Calculations with G0W0@PBE in VASP are used to find the pressure that brings the minimum direct gap of Ga2AsP (R3m) to 1.86 eV, within 0.01 eV. Relaxation of the crystal structures had been done with r2SCAN before the present calculations. Calculations can be done at 0, 0.5, 1, 1.5 and 2 GPa and at no other setting.

At 0 GPa, the first run gives 1.82 eV.

A value that is too low at the outermost setting leaves a single direction open. The search therefore continues with 0.5 GPa and obtains 1.86 eV. This agrees with 1.86 eV to within the tolerance, and the search is complete.